The transverse speed of sound of crystals that contain lanthanum: a search for a given value

Calculations with PET-OMat-S in UPET 0.3.1 are performed on one candidate at a time to find which of 14 crystals that contain lanthanum has a transverse speed of sound of 2.275 km/s, within 0.100 km/s. As a starting point, the volume per atom of each candidate, as determined in earlier calculations, is shown below.

```
candidate   structure  volume per atom (Å³)
La2AlCoO6      P4/mmm                  11.1
LaMg        CsCl type                  31.3
KLaSn2S6       P4/mmm                  25.5
LaMnRuSi2       I-4m2                  17.6
La3Al2FeO9     P4/mmm                  11.2
La3CoBr3        Pm-3m                  31.3
LiLaAg          P-6m2                  24.8
La3Zn2Tl        P-3m1                  28.5
LaNiAg          P-62m                  21.1
La3ScBr3        Pm-3m                  34.4
La5Sn3       P6_3/mcm                  34.3
La2FeCoO6       Fm-3m                  11.6
LaFe5          P6/mmm                  15.4
LaCoNiGe2      P4/nmm                  17.4
```

The choice of candidates was guided by earlier results for crystals that contain lanthanum, according to which those with a larger volume per atom mostly show a lower transverse speed of sound.

1. The first crystal examined is La2AlCoO6, and its transverse speed of sound is 4.053 km/s.
2. The result lies above the target. Accordingly, La3Zn2Tl, whose volume per atom of 28.5 Å³ is larger, is calculated next and gives 1.528 km/s.
3. A straight line through the last two results places the target at a volume per atom of about 23.4 Å³. Of the remaining candidates, LiLaAg comes nearest (24.8 Å³) and gives 1.319 km/s.
4. The rule of thumb is not borne out by LiLaAg, whose result lies further from the target. Factors other than the volume per atom are evidently involved, and further candidates are calculated. To raise the result, a crystal with a smaller volume per atom is selected: LaFe5 (15.4 Å³). Its calculation yields 2.421 km/s.
5. Linear estimation based on the previous two results points to a volume per atom of about 16.6 Å³. Accordingly, LaCoNiGe2, with 17.4 Å³, is calculated next, giving 2.326 km/s.

This crystal meets the target within the tolerance and is thus the one being looked for.